## Band gap as a selection criterion for crystals that contain fluorine

From a set of 10 crystals that contain fluorine, a crystal with a band gap of 5.78 eV, allowing a deviation of 0.10 eV, is to be found. Each candidate is calculated individually in VASP at the r2SCAN level. Before the search, the mean atomic mass of each candidate is already available, as shown in the following table.

```json
[
  {"candidate": "MnF2 (fluorite)", "mean atomic mass (u)": 31.0},
  {"candidate": "Ca3MgF8 (Cmmm)", "mean atomic mass (u)": 24.7},
  {"candidate": "KF (Imm2)", "mean atomic mass (u)": 29.0},
  {"candidate": "CaF2 (P4/mmm)", "mean atomic mass (u)": 26.0},
  {"candidate": "LiF (rock salt)", "mean atomic mass (u)": 13.0},
  {"candidate": "KF (zinc blende)", "mean atomic mass (u)": 29.0},
  {"candidate": "SeF4 (P2_12_12_1)", "mean atomic mass (u)": 31.0},
  {"candidate": "PbF2 (rutile)", "mean atomic mass (u)": 81.7},
  {"candidate": "KZnF3 (P4/mmm)", "mean atomic mass (u)": 32.3},
  {"candidate": "KF (CsCl type)", "mean atomic mass (u)": 29.0}
]
```

Among crystals that contain fluorine, earlier results show that the band gap is mostly smaller where the mean atomic mass is higher. The candidates are chosen with this in mind.

The search starts with Ca3MgF8, which gives 7.44 eV. A higher mean atomic mass is sought in the next candidate because the last result lies above the target. This leads to MnF2, with 31.0 u, which gives 3.72 eV. A lower mean atomic mass is sought in the next candidate because the last result lies below the target. This leads to CaF2, with 26.0 u, which gives 5.75 eV. With this result inside the tolerance, the crystal is identified as the one sought, after three runs.